A search was made for the biaxial strain in the (100) plane that brought the strain normal to the plane of SiGe2Sn (Pm) to -0.971 %, within 0.100 %, using calculations with GFN1-xTB in tblite 0.8.0. Runs were possible only at the following settings: -1.5, -0.75, +0.75 and +1.5 %.

At -0.75 %, the initial calculation yielded 0.690 %. The current value was too high, and because a crystal that is stretched in a plane usually gets thinner across it, the search turned to the side this implied. At +0.75 % the result was -0.668 %. Since the last step had not gone far enough, the next run was made beyond it, at +1.5 %, yielding -1.289 %. Although the settings +0.75 % and +1.5 % were neighbours whose results enclosed the target of -0.971 %, neither result fell within the tolerance. The nearest value, -0.668 %, came from +0.75 %. A linear estimate between the two put the target at about +1.12 %.